Question: which of the 12 crystals that contain sodium has a formation energy of −0.61 eV/atom, within 0.09 eV/atom? The formation energy is calculated with MACE-MPA-0 in MACE 0.3.16, one candidate at a time.

Values of volume per atom from earlier calculations are as follows.

\begin{tabular}{lrr}
\hline
candidate & structure & volume per atom (Å³) \\
\hline
Na4MgAu & I422 & 29.05 \\
Na3Al2AgB2S8 & C2 & 19.55 \\
Na3LiCu4O4 & Imm2 & 14.96 \\
NaScNb2O6 & P4/mmm & 12.78 \\
Na3Li2Ag3Se4 & Cm & 24.16 \\
NaLuO2 & I4\_1/amd & 13.00 \\
NaAlGe & P4/nmm & 20.87 \\
NaLaSn2O6 & P4/mmm & 13.59 \\
NaSbTeSe & R3m & 29.56 \\
NaSrIn3P4 & P-43m & 28.35 \\
NaCl & rock salt & 23.31 \\
NaNbO3 & Cmcm & 12.37 \\
\hline
\end{tabular}

Trend for crystals that contain sodium from earlier results: larger volume per atom, mostly higher formation energy. The candidates are chosen accordingly.

1. Run 1, NaLuO2: −3.01 eV/atom.
2. Since the last result is too low, the next candidate has a larger volume per atom: Na4MgAu, at 29.05 Å³, giving −0.13 eV/atom.
3. Estimate (straight line, last two results): volume per atom of 26.38 Å³. Remaining candidate closest to it: NaSrIn3P4, 28.35 Å³. Result: −0.31 eV/atom.
4. The result exceeds the target. Next: Na3Li2Ag3Se4, whose volume per atom is smaller (24.16 Å³). Result: −0.69 eV/atom.

This meets the target of −0.61 eV/atom, so the search ends with this crystal.